The task was to identify which of 9 crystals of space group Pmm2 that contain oxygen has a maximum zone-centre phonon frequency without LO shift of 632.29 cm⁻¹ within 4.00 cm⁻¹. The maximum zone-centre phonon frequency without LO shift was computed successively for individual candidates with SevenNet-0 in SevenNet. Earlier calculations provide the mean nearest-neighbour distance for all candidates, as summarised below.

```
candidate  mean nearest-neighbour distance (Å)
ZrSiGe2O6                                1.863
Sr2ZrSnO6                                2.198
NaLiTa2O6                                2.014
BaSn2PbO6                                2.208
CaHf2PbO6                                2.103
ScTaGe2O6                                1.939
CaZr2PbO6                                2.107
BaCaHf2O6                                2.172
CaTi2PbO6                                1.973
```

The choice of candidates was guided by earlier results for crystals of space group Pmm2 that contain oxygen, in which a larger mean nearest-neighbour distance mostly goes with a lower maximum zone-centre phonon frequency without LO shift. We began with CaZr2PbO6, for which the maximum zone-centre phonon frequency without LO shift is 768.51 cm⁻¹. With the value above the target, the search moved to BaSn2PbO6, a crystal with a larger mean nearest-neighbour distance (2.208 Å), which gives 631.88 cm⁻¹. The result for BaSn2PbO6, 631.88 cm⁻¹, lies within the tolerance, and the search ends after two runs.